The task is to find which of 8 crystals that contain zirconium has a Fermi velocity of 4.029 ×10⁵ m/s, within 0.200 ×10⁵ m/s. We calculate the Fermi velocity for one candidate at a time with rSCAN in GPAW. Before running these calculations, we relaxed all structures with PBEsol. Before starting, here is the mean atomic mass of every candidate, taken as known.

| candidate | structure | mean atomic mass (u) |
|---|---|---|
| BaLu2Zr | P-6m2 | 144.62 |
| ZrZn2Ga | P4/mmm | 72.93 |
| ZrTiN2 | R-3m | 41.78 |
| ZrZn2Al | P4/mmm | 62.24 |
| ZrAu2 | I4/mmm | 161.72 |
| ZrZnCu2 | Heusler | 70.92 |
| ZrN | rock salt | 52.62 |
| ZrZn2In | P4/mmm | 84.20 |

Among crystals that contain zirconium, a higher mean atomic mass mostly goes with a lower Fermi velocity, according to earlier results. That helps us decide which candidate to try. For ZrAu2, the first crystal we try, the result is 2.515 ×10⁵ m/s. To bring the result up, we choose BaLu2Zr, whose mean atomic mass of 144.62 u is lower. Its result is 2.916 ×10⁵ m/s. A straight line through the last two results puts the target at a mean atomic mass of about 97.16 u. Among the remaining candidates, ZrZn2In comes nearest (84.20 u), and it gives 6.506 ×10⁵ m/s. After three runs, the search ends without a match. Going by the results so far and the rule we used to choose candidates, the crystal we want should have a mean atomic mass between 84.20 u and 144.62 u, but none of the untried candidates falls in that range. The closest result was the one for BaLu2Zr, at 2.916 ×10⁵ m/s.